Search among crystals that contain arsenic for a given band gap

Goal: among 15 crystals that contain arsenic, find one with a band gap of 0.34 eV within 0.05 eV. The band gap is computed with LDA in GPAW 26.7.0 for one candidate after another. The geometries come from an earlier relaxation with r2SCAN. Known values of the mean atomic mass for all candidates:

```
candidate            mean atomic mass (u)
GaAlAs2 (P-4m2)                      61.6
In4Sb3As (P-43m)                    112.4
Zr3As4 (I-43d)                       81.9
Al4In2As3P3 (Cm)                     54.6
Al2B2AsP3 (Amm2)                     30.4
Ga2In4As3P3 (Cm)                     76.4
AlB3As2N2 (P3m1)                     29.7
RuAs2 (Pnnm)                         83.6
Al3SbAs2 (Cm)                        58.8
GaAs (zinc blende)                   72.3
Al5Ga3As8 (P1)                       59.0
Al4Sb3As (Pmm2)                      68.5
AlGa2Sb2As (C222_1)                  80.8
CdGeAs2 (Aem2)                       83.7
Al5GaAs6 (Cm)                        54.5
```

Earlier results for crystals that contain arsenic show that those with a higher mean atomic mass mostly have a smaller band gap. This relation guides the choice among the candidates. Starting with Al2B2AsP3, I obtain a band gap of 0.45 eV. That is too high, so the next candidate should have a higher mean atomic mass. I chose Al5GaAs6, whose mean atomic mass is 54.5 u. It gives 1.35 eV. This is against the rule of thumb: Al5GaAs6 lies further from the target than before. Other factors besides mean atomic mass play a part, so I keep searching. Since the result is above the target, I picked a crystal with a higher mean atomic mass: CdGeAs2, at 83.7 u. It gives 0.00 eV. The straight line through the last two results meets the target near a mean atomic mass of 76.3 u, so I ran Ga2In4As3P3, whose mean atomic mass of 76.4 u is the closest left. It gives 0.00 eV. Since the result is below the target, I picked a crystal with a lower mean atomic mass: GaAlAs2, at 61.6 u. It gives 0.92 eV. Linear estimate from the last two results: a mean atomic mass of about 70.9 u. Nearest remaining candidate: GaAs, with 72.3 u. Result: 0.31 eV. The result meets the target value 0.34 eV, so this is the crystal I was looking for.